Here the question was which of 12 crystals of space group I-4m2 reaches an elastic constant C12 of 106.1 GPa, to within 2.0 GPa. The candidates were done one after another with MACE-MPA-0+D3(BJ) in MACE 0.3.16. From earlier calculations, the formation energy of each candidate is already known:

| candidate | formation energy (eV/atom) |
|---|---|
| ScNbSi2O8 | -3.0478 |
| YNbSi2O8 | -3.0641 |
| LaTaGe2O8 | -2.5157 |
| CdHg4S5 | -0.2990 |
| Al3AsP2 | -0.5317 |
| Ge2CO2 | -0.7805 |
| In5AsP4 | -0.1791 |
| LaNbSi2O8 | -2.9742 |
| Mg2Zn3O5 | -2.0770 |
| ScTaO4 | -3.3838 |
| ZrHfSiGeO8 | -3.0804 |
| Ga3AsP2 | -0.3774 |

Among crystals of space group I-4m2, a higher formation energy has mostly gone with a lower elastic constant C12 in earlier results. I used that to guide the choice. For the first run I took ScNbSi2O8, and the result is 78.8 GPa. The value is too low. Going to a lower formation energy leads to ScTaO4 at -3.3838 eV/atom, which gives 105.1 GPa. That is close enough to 106.1 GPa, so the search stops with this crystal.